This search goes through 10 crystals of space group Pmmm that contain platinum, calculating the Debye temperature of each in turn with EAM in LAMMPS, until one reaches 289 K within 3 K. From earlier calculations, each candidate has a known volume per atom:

```
candidate    volume per atom (Å³)
CoNiPdPt                     12.9
Fe2Ni2PdPt3                  12.8
TaCuAgPt                     15.7
AlCoNiPt                     13.0
CoCu2Pt                      11.9
Fe2Ni5Pt                     11.3
FeCo2Pt                      11.8
NiPdPt2                      13.8
Co2PdPt                      13.0
Ag3Pt                        16.0
```

Guiding the choice is a trend from earlier results for crystals of space group Pmmm that contain platinum: those with a larger volume per atom mostly have a lower Debye temperature. A first calculation, for TaCuAgPt, returns 217 K. Below target, so the search moves to a smaller volume per atom: Fe2Ni2PdPt3 at 12.8 Å³ gives 273 K. Drawing a straight line through the last two points suggests a volume per atom of roughly 12.0 Å³, so CoCu2Pt (11.9 Å³) is next. It gives 291 K. This crystal is the one sought, matching 289 K. The search ends after three runs.